## Screening crystals that contain chlorine for a target density

Among 13 crystals that contain chlorine, we want one with a density of 3.681 g/cm³, accepting a deviation of up to 0.100 g/cm³. The candidates are run one by one with PET-MAD-S 1.6+D3(BJ) in UPET 0.3.1. The following table lists the mean atomic mass of each candidate, known before the search.

| candidate | mean atomic mass (u) |
|---|---|
| Sr2IBrCl2 (R3m) | 75.49 |
| HfTiBr6Cl2 (P2) | 77.67 |
| ClF3 (Cmc2_1) | 23.11 |
| CdCl2 (R-3m) | 61.10 |
| CsRbSnCl6 (F-43m) | 61.09 |
| Zn2BrCl3 (P3m1) | 52.84 |
| BaZnCl2F2 (R-3m) | 51.93 |
| Ag4I3Cl (P3m1) | 105.95 |
| MgCl2 (Pmma) | 31.74 |
| AuBiCl4 (Cmmm) | 91.29 |
| Li2Mo6P3Cl3 (Pm) | 56.35 |
| Zr2Br7Cl (P1) | 77.72 |
| NaCl (rock salt) | 29.22 |

Within crystals that contain chlorine, earlier results link a higher mean atomic mass to a higher density in most cases. This relation shapes the choice of candidates.

1. We started with NaCl, which gives 2.269 g/cm³.
2. Since the value is too low, we picked CdCl2, which has a higher mean atomic mass of 61.10 u. The result is 4.112 g/cm³.
3. From a linear estimate through the last two points, the target corresponds to a mean atomic mass near 53.64 u. The closest candidate left is Zn2BrCl3, at 52.84 u, which yields 4.008 g/cm³.
4. The result is above the target, which points to a crystal with a lower mean atomic mass. Next is BaZnCl2F2 (51.93 u), giving 3.724 g/cm³.

The result lies close enough to 3.681 g/cm³, which makes this crystal the one we wanted. The search ended after four runs.